**How I found the biaxial strain in the (001) plane for a chosen volume per atom in Mg3BN3 (P4/mmm)**

Here the goal is a volume per atom of 10.278 Å³ for Mg3BN3 (P4/mmm), to within 0.030 Å³, by adjusting the biaxial strain in the (001) plane. I did the calculations with r2SCAN in VASP. I can only run the calculations at -3, -2, -1 and 0 %, so the answer has to come from one of those settings.

First I tried 0 %. That gives 10.614 Å³.

The current value is too high. I went to −2 % because stretching a crystal usually gives it more volume, and that run returned 10.269 Å³.

This is close enough to 10.278 Å³, so no further runs were needed.